The density of Li2AlGaO4 (C2/m) is to be brought to 4.082 g/cm³, within 0.008 g/cm³, by adjusting the biaxial strain in the (001) plane. All runs use SevenNet-l3i5 in SevenNet. Calculations are available only at the following settings: -1, 0, +1 and +2 %.

The search begins at 0 %, which gives 4.133 g/cm³.
At this stage the result is too high. It is known that stretching a crystal usually lowers its density. The search therefore moves to +1 %, where the value is 4.080 g/cm³.
With this result inside the tolerance, the search stops.